## Finding the pressure that gives Ge3Te2Se (C2/m) a chosen volume per atom

We look for the pressure at which the volume per atom of Ge3Te2Se (C2/m) reaches 24.49 Å³, within 0.08 Å³, using r2SCAN in GPAW. We can run at 0, 1, 2, 3 and 4 GPa only.

We start at 0 GPa and obtain 24.91 Å³. The value so far is too high. Since pressure lowers the volume per atom, the next run uses 2 GPa, which gives 24.11 Å³.

From a straight line through the two latest results, the target should lie near 1.1 GPa. The closest setting, 1 GPa, gives 24.49 Å³. That is close enough to the target of 24.49 Å³, and the search stops here.

All runs, in the sequence in which they were carried out, are collected here.

| pressure (GPa) | volume per atom (Å³) |
|---|---|
| 0 | 24.91 |
| 2 | 24.11 |
| 1 | 24.49 |